The strain along [001] under uniaxial stress needed for a set density of TaVWN3 (Amm2)

At which strain along [001] under uniaxial stress does the density of TaVWN3 (Amm2) reach 12.803 g/cm³, within 0.020 g/cm³? Answered by PBEsol calculations in VASP. Settings other than -2.4, -1.2, 0, +1.2 and +2.4 % cannot be run.

Beginning at +1.2 %: 12.902 g/cm³.

Because stretching a crystal usually lowers its density and the current value is too high, +2.4 % is tried next. It gives 12.809 g/cm³. This is within tolerance, and the search ends after two runs.